Finding the pressure that gives NbMoSeS3 (P3m1) a target density

Here the goal is a density of 5.83 g/cm³ for NbMoSeS3 (P3m1), to within 0.02 g/cm³, by adjusting the pressure. I did the calculations with PBE+D3(BJ) in VASP. Runs are only possible at 0, 1.5, 3, 4.5 and 6 GPa, so I'll stick to those.

First I tried 0 GPa. That gives 5.45 g/cm³. The current value is too low. I went to 1.5 GPa because pressure raises the density, and that run returned 5.60 g/cm³. A straight line through the last two runs reaches the target at about 3.8 GPa. The nearest setting I can use is 4.5 GPa, which gives 5.83 g/cm³. That falls inside the tolerance, and the search took three runs in total.

To sum up, here is each run in the sequence I carried them out:

| pressure (GPa) | density (g/cm³) |
|---|---|
| 0 | 5.45 |
| 1.5 | 5.60 |
| 4.5 | 5.83 |